Calculations with PBEsol0 in PySCF were used to find which of 13 crystals that contain arsenic has a minimum direct gap of 3.688 eV, within 0.070 eV. We calculated one candidate at a time. The calculations used structures that had previously been relaxed with PBEsol.

The mean atomic mass of each candidate is already known and is listed below.

```
candidate       structure  mean atomic mass (u)
GaAs             wurtzite                 72.32
Al2AsP                R3m                 39.96
AlGa3Sb2As2         P-4m2                 78.69
AlAs             wurtzite                 50.95
GaAs          zinc blende                 72.32
GaBAs2              P-4m2                 57.59
LiZnAs       half-Heusler                 49.08
Ga3InAs4            P-4m2                 77.96
AlInAsP              P3m1                 61.92
AlBAs2                R3m                 46.91
In4SbAs3             P3m1                100.73
Al2SbAs             P-4m2                 62.66
GaAlAs2              P3m1                 61.64
```

For crystals that contain arsenic, earlier results indicate that the minimum direct gap is mostly smaller where the mean atomic mass is higher. The choice of candidates follows this trend.

For the first candidate, GaAs (wurtzite), the minimum direct gap came out as 1.792 eV. To raise the result, the next candidate needed a lower mean atomic mass. Al2AsP, with 39.96 u, gave 3.659 eV. It is therefore the crystal that was looked for. The search required two runs.